# A target mean nearest-neighbour distance sought across crystals that contain hafnium

The aim is to identify, among 10 crystals that contain hafnium, a crystal whose mean nearest-neighbour distance is 1.7270 Å to within 0.0300 Å. Candidates are calculated one after another with MACE-MPA-0 using MACE 0.3.16.

For every candidate, the mean atomic mass is available in advance, as shown here.

```
candidate,mean atomic mass (u)
SrHfSi3O9 (P-6c2),35
HfSiO4 (P-42_1m),45
MgHf4Al6Au (C2/m),91
Hf2SiSnO8 (Imm2),53
Zr3HfO8 (C2/c),48
HfNb3C4 (Pmmn),63
HfTa3O8 (I4/mmm),71
HfTaV2Si4 (Pmmm),72
ZrHfCo2Ni2Si4 (C222),62
ZrHfPb2O6 (I4mm),78
```

The choice of candidate is guided by earlier results for crystals that contain hafnium: where the mean atomic mass is higher, the mean nearest-neighbour distance is mostly larger as well. Calculated first, HfSiO4 has a mean nearest-neighbour distance of 1.8432 Å. To bring the result down, a crystal with a lower mean atomic mass is chosen, namely SrHfSi3O9 at 35 u, and it yields 1.7422 Å. With this result the target of 1.7270 Å is met within the tolerance, and this crystal is therefore the answer.